A screen of crystals that contain oxygen for a target density

Among 14 crystals that contain oxygen, we look for one with a density of 3.65 g/cm³, within 0.20 g/cm³, calculating the density with optB88-vdW in SIESTA for one candidate at a time.

The table below gives the mean atomic mass of each candidate, which is known beforehand.

```
candidate           mean atomic mass (u)
HfTiO4 (P2/c)                       48.4
LuTaO4 (Cmmm)                       70.0
Li2O (Pn-3m)                        10.0
HfSiO4 (I4_1/amd)                   45.1
CaMgO2 (Pmmn)                       24.1
AlAgMo2O8 (P2/c)                    37.9
WSO (P-6m2)                         77.3
ZnPbO2 (P4mm)                       76.1
Mg2TiO4 (spinel)                    22.9
NaLiAl2O4 (C222_1)                  18.5
Li5AgSO2 (P4/mmm)                   23.0
GePbCO (P3m1)                       77.0
TiTaO4 (Cmmm)                       48.8
Cu3AgO2 (R-3m)                      55.1
```

In earlier results for crystals that contain oxygen, candidates with a higher mean atomic mass mostly also had a higher density, so we let the mean atomic mass steer the search.

First in line is AlAgMo2O8. Its density is 5.40 g/cm³. Being above the target, this calls for a candidate with a lower mean atomic mass. Mg2TiO4, at 22.9 u, gives 3.52 g/cm³. This is within the tolerance of the target value, so this crystal is the one we were looking for, found after two runs.